Among 11 crystals of space group P4/nmm that contain fluorine, one with a formation energy of -2.13 eV/atom (tolerance 0.05 eV/atom) is sought. Each candidate is calculated separately, PET-MAD-S 1.6+D3(BJ) in UPET 0.3.1.

Candidates with their known mean atomic mass:

| candidate | mean atomic mass (u) |
|---|---|
| CaBiS2F | 66 |
| BaSnF4 | 55 |
| CaGeF4 | 31 |
| SrPbF4 | 62 |
| BaLiTeF | 73 |
| BaSrF4 | 50 |
| BaAuTeF | 120 |
| CaPbF4 | 54 |
| BaBiS2F | 86 |
| SrBiS2F | 76 |
| BaPbF4 | 70 |

Among crystals of space group P4/nmm that contain fluorine, a higher mean atomic mass has mostly gone with a higher formation energy in earlier results. The search uses this to pick candidates. The search starts at BaSrF4, which gives a formation energy of -4.27 eV/atom. The result is too low. Moving to a higher mean atomic mass, BaBiS2F at 86 u gives -2.07 eV/atom. Linear estimate: target near mean atomic mass 85 u. SrBiS2F, at 76 u, is closest among those left and gives -2.10 eV/atom. This crystal is the one that was looked for, and the search ends.